# Setting the density of NiMoP2 (P6_3/mmc) by strain along [0001] under uniaxial stress

This section determines the strain along [0001] under uniaxial stress at which NiMoP2 (P6_3/mmc) has a density of 6.784 g/cm³, within 0.004 g/cm³, using MACE-MPA-0 in MACE. Runs are restricted to -1.2, 0, +1.2 and +2.4 %, and no intermediate settings can be computed.

The first run, at 0 %, gives 6.762 g/cm³.

Because stretching a crystal usually lowers its density, a value that is too low calls for a move toward -1.2 %. The run there gives 6.787 g/cm³.

The target of 6.784 g/cm³ is met within the tolerance, and no further runs are needed.

About -1.06 % would give exactly 6.784 g/cm³, interpolating between the runs.